At what biaxial strain in the (001) plane does the density of LaNi2 (cubic Laves) come to 8.578 g/cm³, within a tolerance of 0.020 g/cm³? This is settled by calculations at the PBE level in the unnamed code. Calculations are, however, available only at -4.5, -3, -1.5 and 0 %, so the answer must be drawn from these settings alone.

A first calculation at 0 % produces 8.486 g/cm³. It is known that stretching a crystal usually lowers its density. As the result obtained so far is too low, the search moves accordingly to -1.5 %, where the value is 8.581 g/cm³. With the target met to within the tolerance, nothing further is required.